We run VASP with PBEsol on Si3N4 (P6_3/m) and change the biaxial strain in the (10-10) plane until the minimum direct gap lands on 4.478 eV, within 0.010 eV. The settings we can actually compute are -2.25, -1.5, -0.75 and 0 %, and that is the full list.

Running first at 0 %, we get 4.380 eV. Starting at an end of the range, we get a value that is too low. That leaves one direction to search in. -0.75 % comes next and gives 4.481 eV.

Close enough: the result sits within the tolerance, so the search ends here. We can interpolate between the runs to find where exactly 4.478 eV falls: at about -0.728 %.